### Finding the biaxial strain in the (001) plane at which TiTaMo4 (P2/m) reaches a wanted strain normal to the plane

Using LAMMPS with EAM, we search for the biaxial strain in the (001) plane at which the strain normal to the plane of TiTaMo4 (P2/m) equals 1.32 %, allowing 0.10 %. Runs can be performed at -1.5, -0.75, +0.75 and +1.5 %, but not at any intermediate setting.

Starting at +0.75 %, we obtain −0.60 %. The value we have is too low, and a crystal that is stretched in a plane usually gets thinner across it. This places the next run at −0.75 %, which returns 0.65 %. A straight line through the last two runs reaches the target at about −1.55 %. The nearest available setting, −1.5 %, gives 1.32 %. The result falls within the tolerance, and no further runs are needed.